Which strain along [110] under uniaxial stress brings the density of Ba2TiSnO6 (P4/mmm) to 6.36 g/cm³ within 0.01 g/cm³? Runs with PET-OMat-S in UPET answer this. The available settings are 0, +1.5, +3 and +4.5 %. No other settings can be run.

Starting at 0 % yields 6.41 g/cm³. Because stretching a crystal usually lowers its density, a result that is too high calls for a move toward +1.5 %. That run gives 6.36 g/cm³. The result meets the tolerance. We stop here.